Out of 12 crystals that contain titanium, we want the one with a transverse speed of sound of 3.65 km/s within 0.09 km/s. The transverse speed of sound comes from MACE-MPA-0 calculations in MACE 0.3.16, done candidate by candidate.

Each candidate's mean atomic mass is known in advance and given below.

```
candidate   structure  mean atomic mass (u)
TiSi5N8          R-3m                    21
BaSrZrTiO6       Pmm2                    46
Mg2TiGeO6        C2/m                    27
CaHfTiPbO6         Pm                    57
ZrHfTiN3         Imm2                    60
TiTaAl4          Imma                    56
TiCrH            Amm2                    34
Ti2NiMo        P4/mmm                    63
Ti2NbN3        I4/mmm                    38
TiCrC            P3m1                    37
TiPt7Si8           Pm                   102
TiTaCo           P3m1                    96
```

Among crystals that contain titanium, a higher mean atomic mass mostly goes with a lower transverse speed of sound, according to earlier results. This tells us where to look first. First up is TiTaCo, with a result of 1.69 km/s. Below target, so we go to Ti2NiMo, whose mean atomic mass is lower at 63 u. Result: 2.47 km/s. That is too low, so next we take a crystal with a lower mean atomic mass: BaSrZrTiO6, whose mean atomic mass is 46 u. It gives 3.64 km/s. This is within the tolerance, so the search ends with this crystal after three runs.